## Finding the share of As replaced by P that gives AlBAsN (P-6m2) a chosen lattice parameter a

For AlBAsN (P-6m2), we search for the share of As replaced by P that brings the lattice parameter a to 3.14 Å, allowing a deviation of 0.01 Å. All runs use LDA in VASP. Only the following settings are available for runs: 0, 25, 50, 75 and 100 %.

The run at 50 % comes first and gives 3.19 Å. Too high, but a single point says nothing about the slope. We therefore run at 75 %, which gives 3.16 Å. A straight line through the last two runs reaches the target at about 92 %. The nearest available setting is 100 %, which gives 3.14 Å. This result is close enough to the target of 3.14 Å, and we stop here after three runs.

The following table gathers each run mentioned above, arranged in the order in which it was made.

```
share replaced (%),a (Å)
50,3.19
75,3.16
100,3.14
```